We wanted to find the biaxial strain in the (110) plane at which the band gap of C (diamond) came to 3.909 eV, within 0.020 eV, and answered this with PBE calculations in Quantum ESPRESSO. Only 0, +1, +2 and +3 % were open to calculation, so the answer had to be chosen from among these values.

The search started with a run at 0 %, which gave 4.140 eV. With the first run at the end of the available range and its result too high, every remaining candidate lay on one side. We took +2 % next and obtained 3.903 eV. This was within the tolerance of the target, and the search ended after two runs.